Calculations with PET-OMAD-S in UPET determine the share of Al replaced by Ga at which the density of AlAs (rock salt) comes to 5.13 g/cm³, within 0.09 g/cm³. Calculations are available only at 0, 25, 50, 75 and 100 %.

At 0 %, the first result is 4.70 g/cm³. Since the first run, at an extreme setting, came out too low, only the settings on one side remain. Setting 50 % follows and gives 5.58 g/cm³. By a straight line through the last two results, the target lies at about 24 %. Run at the nearest setting, 25 %: 5.14 g/cm³. The target 5.13 g/cm³ is met within the tolerance, which ends the search after three runs.